The question here is at which biaxial strain in the (0001) plane the maximum zone-centre phonon frequency without LO shift of CaLiGaAs2 (P3m1) reaches 382.5 cm⁻¹, within 2.0 cm⁻¹. We answer it with PBE calculations in CP2K. You can choose from -3.6, -2.4, -1.2 and 0 %. Other settings cannot be run.

We start at 0 % and get 370.5 cm⁻¹. With the first run at the end of the range already too low, every remaining candidate lies on one side. The workflow picks −2.4 % and obtains 391.5 cm⁻¹.

From the last two runs, a linear estimate lands at about −1.4 %. The closest setting we have is −1.2 %. There the value is 383.1 cm⁻¹. Since the value is within the tolerance, the workflow stops at this point.

Every run so far appears in the table below, in the order in which it was made.

```
strain (%)  max. phonon at Γ, no LO shift (cm⁻¹)
0                                          370.5
−2.4                                       391.5
−1.2                                       383.1
```